Setting the pressure to obtain a given lattice parameter a for C4S3N5 (P-1)

For C4S3N5 (P-1), we search for the pressure that gives a lattice parameter a of 4.07 Å, within 0.01 Å, using r2SCAN+D3(BJ) as implemented in the unnamed code. We compute this quantity only at 0, 1, 2 and 4 GPa.

Starting at 2 GPa, we obtain a value of 4.02 Å.

With the current value too low, we turn to 1 GPa, because pressure usually shortens the lattice parameters. This run yields 4.07 Å. With this value inside the tolerance around the target of 4.07 Å, the search concludes.